**Target maximum zone-centre phonon frequency without LO shift in crystals that contain sulfur**

We search 8 crystals that contain sulfur for a maximum zone-centre phonon frequency without LO shift of 418.02 cm⁻¹, within 9.00 cm⁻¹. One candidate is calculated at a time, with LDA in SIESTA 5.4.2. For each candidate, the volume per atom is known from earlier calculations. The table shows these values.

```
candidate        volume per atom (Å³)
InSbS3 (R3m)                     22.2
MgScS2I (I-4m2)                  25.5
MoS2 (P6_3/mmc)                  16.9
Pb2SeS (P4/nmm)                  26.8
WS2 (P4_2/mnm)                   17.8
AlGaS3 (R-3)                     17.3
Ca3CS (Pm-3m)                    21.8
Al2SeS2 (P-3m1)                  21.4
```

Among crystals that contain sulfur, a larger volume per atom mostly goes with a lower maximum zone-centre phonon frequency without LO shift. Earlier results show this, and the search uses it. First candidate: Al2SeS2. Result: 519.59 cm⁻¹. This is too high. So a crystal with a larger volume per atom is next: Pb2SeS, with 26.8 Å³. It gives 190.23 cm⁻¹. A straight line through the last two results puts the target at a volume per atom of about 23.1 Å³. Among those left, InSbS3 comes nearest (22.2 Å³). It gives 291.70 cm⁻¹. This is too low. So a crystal with a smaller volume per atom is next: Ca3CS, with 21.8 Å³. It gives 415.33 cm⁻¹. This crystal meets the target of 418.02 cm⁻¹. The search ends here.